This search aimed to find the biaxial strain in the (0001) plane that brings the mean nearest-neighbour distance of Li14P2N6O3 (P-3) to 1.8615 Å, within 0.0020 Å. All runs used PBEsol in VASP 6.6.1. Only the settings -2.4, -1.2, 0, +1.2 and +2.4 % were available for the runs.

The first run, at +2.4 %, gave 1.8714 Å. Because stretching a crystal usually moves its atoms apart and the last result was too high, the next setting followed directly: +1.2 %. Its run gave 1.8626 Å. It lay within the tolerance, and the search stopped there.